It was to be determined at which strain along [0001] under uniaxial stress the minimum optical phonon frequency of TeO3 (R-3c) comes to 221.6 cm⁻¹ within 0.4 cm⁻¹. Calculations were performed with the unnamed code at the r2SCAN level. No runs can be carried out except at 0, +1, +2 and +3 %.

A first calculation was made at 0 %, yielding 226.9 cm⁻¹. A value above the target was obtained in the first run, which used a setting at one end of the range. The search is therefore continued on the one remaining side, with +2 %. The result is 221.6 cm⁻¹. The tolerance is met, and the search is concluded with two runs in total.